At which biaxial strain in the (001) plane does the static permittivity of NaI (rock salt) reach 6.94, within 0.07? Calculations with PBEsol in VASP 6.6.1 answer the question. Calculations are available only at -1.2, 0, +1.2 and +2.4 %.

The first run, at 0 %, gives 7.19.

This is above the target. One run does not show which way to go, so a second run is made at -1.2 %. It gives 6.91. That is close enough to the target of 6.94, and the search stops here.